Finding the biaxial strain in the (001) plane at which AlBN2 (P-4m2) has the desired longitudinal speed of sound

Calculations with PBEsol, run in Quantum ESPRESSO, are used to find the biaxial strain in the (001) plane that gives AlBN2 (P-4m2) a longitudinal speed of sound of 11.85 km/s within 0.03 km/s. Calculations are possible at 0, +1.5, +3 and +4.5 % and at no other settings.

At +1.5 %, the first calculation yields 12.04 km/s. Since the result lies above the target and the direction is not yet known, a second run is made at +4.5 %, giving 11.58 km/s. By a linear estimate from the last two runs, the target lies near +2.7 %. The closest available setting, +3 %, gives 11.83 km/s. Since this is within the tolerance, the search is closed, having taken three runs in total.